# The biaxial strain in the (0001) plane at which InBP2 (R3m) reaches a target mean nearest-neighbour distance

The question is which biaxial strain in the (0001) plane gives InBP2 (R3m) a mean nearest-neighbour distance of 2.126 Å, within 0.001 Å. It is answered by calculations with PBE, carried out in VASP. Calculations are available only at the following settings: -2, -1, 0, +1 and +2 %.

The first setting tried is 0 %, and the value there is 2.136 Å. As the result to date is too high, and because stretching a crystal usually moves its atoms apart, the search moves to -2 %. This gives 2.124 Å. Since the target falls between the values at -2 % and 0 %, -1 % is tried next. It gives 2.130 Å. The search ends without a suitable setting. The target of 2.126 Å lies between the results for the adjacent settings -2 % and -1 %, yet both fall outside the tolerance. The closer of the two is -2 %, with 2.124 Å. A straight line between them reaches the target at roughly -1.7 %.